**Search among crystals that contain yttrium for a given band gap**

Goal: find one of 12 crystals that contain yttrium with a band gap of 3.72 eV, within 0.20 eV. Candidates are calculated one by one with PBEsol in VASP 6.6.1. Earlier calculations provide the mean nearest-neighbour distance for all candidates, as listed here.

```
candidate           structure  mean nearest-neighbour distance (Å)
YScAlN3                  P2/c                                 2.17
Sr2YTaO6                 I4/m                                 2.13
YTi2CuO6               Pmn2_1                                 1.92
YBO3         cubic perovskite                                 1.86
YAl2InO6                P-3m1                                 1.93
BaY2NiO5                 Immm                                 2.19
Y3Ni13B2               P6/mmm                                 2.30
YAsO4                  I4_1/a                                 1.82
YAl2Ga4InN8                Cm                                 1.94
Y2Sc2InN5                 R3m                                 2.31
YSc4N5                   I4/m                                 2.21
Y2MnCoPb2               P-4m2                                 2.82
```

The choice follows a trend seen in earlier results for crystals that contain yttrium. When the mean nearest-neighbour distance is larger, the band gap is mostly smaller.

We start with YScAlN3. It gives 0.29 eV.

This is too low. So a crystal with a smaller mean nearest-neighbour distance is next: YAsO4, with 1.82 Å. It gives 3.77 eV.

The search is complete. This is the crystal it was looking for.